**Biaxial strain in the (001) plane as a control on the minimum direct gap of Si2N2O (Cmc2_1)**

Calculations with mBJ in VASP are used to determine the biaxial strain in the (001) plane at which Si2N2O (Cmc2_1) has a minimum direct gap of 6.902 eV, to within 0.020 eV. The crystal structures entering these calculations had been relaxed with PBEsol in a prior step. It should be kept in mind that the calculations were restricted to -3, -2, -1 and 0 %.

We begin at -3 %, where the calculation yields 7.134 eV.

A value that is too high at the very end of the range leaves only one direction open. The search accordingly moves to -2 %, where the result is 7.024 eV.

From a linear estimate based on the last two runs, the target should lie near -0.9 %. A run at the nearest available setting, -1 %, gives 6.910 eV.

That result is close enough to the target, so no further runs are needed. In total the search took three runs.

The following table summarizes each of the runs described above, in order of execution.

```
strain (%)	minimum direct gap (eV)
-3	7.134
-2	7.024
-1	6.910
```